We seek the pressure that brings the volume per atom of ZrTiSi2 (Pmmm) to 15.153 Å³. The tolerance is 0.040 Å³. Calculations use PBEsol in VASP 6.6.1. Calculations are available only at 0, 2, 4, 6 and 8 GPa.

The first run, at 0 GPa, gives 15.820 Å³.
The value so far is too high. Since pressure lowers the volume per atom, the next run uses 2 GPa. It gives 15.587 Å³.
A straight line through the last two points meets the target near 5.7 GPa. We take 6 GPa, the nearest setting, which gives 15.159 Å³.
The target is reached within the tolerance. In total, three runs were made.

The runs are summarized below in the order performed.

\begin{tabular}{lr}
\hline
pressure (GPa) & volume per atom (Å³) \\
\hline
0 & 15.820 \\
2 & 15.587 \\
6 & 15.159 \\
\hline
\end{tabular}